## Pressure as a control parameter for the mean nearest-neighbour distance of V2O3 (R-3m)

For V2O3 (R-3m), the pressure is sought at which the mean nearest-neighbour distance comes to 1.747 Å, with a tolerance of 0.001 Å. Each run is a PBEsol calculation in VASP. Calculations are available only at 0, 2, 4 and 8 GPa.

At 0 GPa, the starting point, the value is 1.761 Å. It is known that pressure usually brings the atoms closer together. Given a result that is too high, the search continued with 4 GPa, which gave 1.753 Å. From a linear estimate through the last two points, the target lies at about 7.0 GPa. The next run therefore uses 8 GPa and gives 1.747 Å. This result, 1.747 Å at 8 GPa, meets the target of 1.747 Å, so the search ends after three runs.